## Formation energy as a criterion for choosing among crystals that contain hafnium

The question considered here is which of 11 crystals that contain hafnium has a formation energy of -2.94 eV/atom, within 0.10 eV/atom. The formation energy is calculated for one candidate at a time with PBEsol in GPAW 26.7.0.

The following table gives the mean atomic mass of every candidate, which is available beforehand:

```json
[
  {"candidate": "Zr2HfVO8", "structure": "Amm2", "mean atomic mass (u)": 45.0},
  {"candidate": "Zr2HfS6", "structure": "P-3m1", "mean atomic mass (u)": 61.5},
  {"candidate": "ZrHfPb2Se6", "structure": "Cm", "mean atomic mass (u)": 115.8},
  {"candidate": "HfGeO4", "structure": "C2/m", "mean atomic mass (u)": 52.5},
  {"candidate": "HfTaCo4Ge4", "structure": "Cmmm", "mean atomic mass (u)": 88.6},
  {"candidate": "HfGeO4", "structure": "P321", "mean atomic mass (u)": 52.5},
  {"candidate": "Zr2HfPb3O9", "structure": "P3m1", "mean atomic mass (u)": 75.1},
  {"candidate": "HfWN2O2", "structure": "Pc", "mean atomic mass (u)": 70.4},
  {"candidate": "SrHfNb2O8", "structure": "Cm", "mean atomic mass (u)": 48.3},
  {"candidate": "HfCrMo2", "structure": "P2/m", "mean atomic mass (u)": 105.6},
  {"candidate": "Hf2CoRu3Si4", "structure": "C222", "mean atomic mass (u)": 83.1}
]
```

The selection is guided by a trend found earlier for crystals that contain hafnium: those with a higher mean atomic mass tend to have a higher formation energy. HfCrMo2 is calculated first and gives 0.13 eV/atom. Since the value is too high, Zr2HfVO8 is calculated next, its mean atomic mass (45.0 u) being lower. The result is -3.13 eV/atom. On a linear estimate from the two most recent results, the target corresponds to a mean atomic mass near 48.5 u. The closest remaining candidate is SrHfNb2O8, at 48.3 u. Its result is -2.98 eV/atom. This value agrees with the target of -2.94 eV/atom within the tolerance, so this crystal is the one sought.